The question here is which thickness of a film with (001) faces brings the mean nearest-neighbour distance of WC (Cmcm) to 1.9955 Å, with a tolerance of 0.0020 Å. The runs were done with PET-OMAD-S in UPET. We can run the calculations at 4.5, 5.9, 7.4 and 8.9 Å, and at no other settings.

At 7.4 Å, the first result is 2.0310 Å. The value is above the target. Since one run gives no direction, we try 5.9 Å next, which gives 2.0053 Å. The last step went the right way but not far enough, so we go further, to 4.5 Å. It gives 1.9960 Å. This result is close enough to 1.9955 Å, so we stop here.